This search looks through 10 sheets that contain tellurium for a minimum direct gap of 0.411 eV, within 0.030 eV. I ran PBE+D3(BJ) calculations in GPAW for one candidate after another.

The mean nearest-neighbour distance of each candidate is known from earlier calculations and is listed below.

| candidate | form | mean nearest-neighbour distance (Å) |
|---|---|---|
| BiAsTeSe2 | turned 180°, Te over Bi | 2.83 |
| PtTe2 | parallel, Te over Te | 2.69 |
| Bi3SbTe4Se2 | 2 layers | 2.98 |
| Sb2Te2Se | turned 180°, Se over Te | 2.94 |
| VReTeS3 | single layer | 2.41 |
| BiAsTe2Se | 2 layers | 2.91 |
| Ga5InTe5Se | 2 layers | 2.58 |
| GaInTe2 | parallel, Te over Ga | 2.69 |
| Ga2Te2ICl | 2 layers | 2.48 |
| BiSb5Te6Se3 | 2 layers | 2.98 |

Earlier results for sheets that contain tellurium link the two properties: a larger mean nearest-neighbour distance mostly means a smaller minimum direct gap. I pick the candidate accordingly.

Starting candidate: Ga5InTe5Se, result 1.141 eV. Since the value exceeds the target, I took Sb2Te2Se, whose mean nearest-neighbour distance is larger at 2.94 Å. The result was 0.419 eV. That matches the target of 0.411 eV within the tolerance, so this is the crystal I was after.